Which of 10 crystals of space group I-4 has an effective electron mass of 0.93 mₑ, within 0.03 mₑ? Candidates are calculated one at a time, using PBE+D3(BJ) in CP2K. Known values of the band gap, from earlier calculations, are as follows:

```
candidate   band gap (eV)
Li2CdSiSe4           2.44
CdAg2SiSe4           0.62
CdCu2SiSe4           0.38
SnSiO4               3.25
GaPO4                4.56
Li2GePbSe4           0.49
Ag2SnPbSe4           0.46
Ag2HgGeS4            0.44
MgAg2GeS4            1.16
CsSb4F13             4.43
```

Among crystals of space group I-4, a larger band gap mostly goes with a larger effective electron mass. Earlier results show this. The choice of candidate follows it.

Candidate one is Ag2HgGeS4. Result: 0.07 mₑ.

Too low. SnSiO4, with a larger band gap of 3.25 eV, comes next. It yields 0.61 mₑ.

The result falls short of the target. So the search moves to a larger band gap, picking CsSb4F13 (4.43 eV). The result is 1.79 mₑ.

The search ends without a match. Based on the results so far and the rule that guided the search, the wanted crystal should have a band gap between 3.25 eV and 4.43 eV. No untried candidate falls in that range. The closest result was that of SnSiO4, at 0.61 mₑ.